### Matching a specified mean nearest-neighbour distance among crystals of space group R3

The question is which of 14 crystals of space group R3 has a mean nearest-neighbour distance equal to 2.047 Å to within 0.020 Å. Candidates are calculated one after another with PBE, using GPAW. The mean atomic mass of each candidate is already known and is listed below.

```
candidate,mean atomic mass (u)
Li2TaNbS6,48.0
Si7Ge,33.7
SrAl2SnO6,35.6
Co3NiSi4,43.5
Al4NiPt3,94.0
Si3Ge,39.2
Co3PtSi4,60.5
Sc3InO6,34.6
ScMn2BiO6,46.0
Co3PdSi4,49.4
Fe8Si6GeSn,50.4
Zn2GeSnS6,51.4
Ti2ZnNiO6,31.6
Ru4SiGe3,81.3
```

Selection rule, valid for crystals of space group R3: a higher mean atomic mass mostly indicates a larger mean nearest-neighbour distance, according to earlier results.

1. For Ti2ZnNiO6, the first crystal calculated, the mean nearest-neighbour distance comes out as 1.919 Å.
2. Since the value falls short of the target, the search moves to a higher mean atomic mass. ScMn2BiO6, at 46.0 u, gives 2.048 Å.

This is the crystal that was looked for. No further candidates are examined.